### Adjustment of pressure to reach a specified volume per atom for LiScS2 (R-3m)

The pressure required for the volume per atom of LiScS2 (R-3m) to reach 16.568 Å³, within a tolerance of 0.200 Å³, is located by a series of optB88-vdW runs in SIESTA. The search was confined to the discrete settings 0, 2, 4 and 8 GPa.

An initial run at 2 GPa yields 17.423 Å³.

8 GPa was tried next, because the value so far was too high and pressure lowers the volume per atom. It gave 16.132 Å³.

A setting between 2 GPa and 8 GPa, where the target is bracketed, is tried next: at 4 GPa, 16.932 Å³ is obtained.

No setting meets the tolerance. The neighbouring settings 4 GPa and 8 GPa give results either side of the target of 16.568 Å³, but neither lies close enough. The nearer is 4 GPa, with 16.932 Å³, and a straight line between the two results reaches 16.568 Å³ at about 5.8 GPa.